This section looks among 14 crystals that contain molybdenum for one whose density of states near the Fermi level lies within 0.04 states/eV per atom of 1.12 states/eV per atom. Each candidate was calculated in turn with OFR2 in VASP 6.6.1. All structures had first been relaxed using r2SCAN. For all candidates the mean atomic mass is known beforehand, as shown here.

```
candidate   structure  mean atomic mass (u)
Ti2Mo2SiGe       P4mm                  64.7
TaIr2Mo5        P-4m2                 130.6
Nb2Cr3Mo         R-3m                  73.0
MoB2             R-3m                  39.2
Ta3Mo            Cmcm                 159.7
Ba2MoO4        I4/mmm                  62.1
V3Mo             Cmcm                  62.2
MoP2             C2/m                  52.6
NbMo3CN3         P3m1                  54.3
Hf2Mo          I4/mmm                 151.0
Ti2Mo          I4/mmm                  63.9
Nb2Fe3Mo         R-3m                  74.9
Ni4Mo            I4/m                  66.1
MoAs2            C2/m                  81.9
```

Among crystals that contain molybdenum, a higher mean atomic mass has mostly gone with a higher density of states near the Fermi level in earlier results. This guided the choice of candidates.

I began with Ni4Mo, which gave 1.03 states/eV per atom. The value was too low. Nb2Cr3Mo has a higher mean atomic mass (73.0 u) and gave 1.16 states/eV per atom. With this result inside the tolerance, this crystal is the one sought, found after two runs.